The formation energy of Mn3Cu3Sn2 (Amm2) as a function of share of Cu replaced by Au

The aim was to find the share of Cu replaced by Au at which Mn3Cu3Sn2 (Amm2) has a formation energy of 0.0889 eV/atom, to within 0.0010 eV/atom, using PBE calculations in VASP. The available runs are restricted to 0, 33.3, 66.7 and 100 %, and intermediate settings were not computed.

The first run, at 0 %, gives 0.1117 eV/atom. With the first run at an extreme setting giving too high a value, there was only one way to go, and 33.3 % was run next, giving 0.1077 eV/atom. Since the value moved toward the target without reaching it, we went on to 100 %, which yields 0.0891 eV/atom. The target, 0.0889 eV/atom, is thus reached within the tolerance after three runs, and the search ends.